## Tuning the density of Nb2N (P-31m) through the share of Nb replaced by Ta

The aim is to find the share of Nb replaced by Ta at which the density of Nb2N (P-31m) reaches 14.439 g/cm³, within 0.400 g/cm³. Calculations with PBE in CP2K are used to answer this. Only the settings 0, 33.3, 66.7, 83.3 and 100 % were available for the runs.

We start at 0 %, where the calculation yields 8.162 g/cm³.

The opening run sat at one end of the available settings, and the value it produced was too low. The remaining candidates all lie on one side, so 66.7 % comes next. Its result is 13.098 g/cm³.

A linear estimate from the last two results places the target near 85 %, so the next run is at 83.3 %, the closest available setting. It yields 14.353 g/cm³.

The value is close enough to the target, and the search ends after three runs.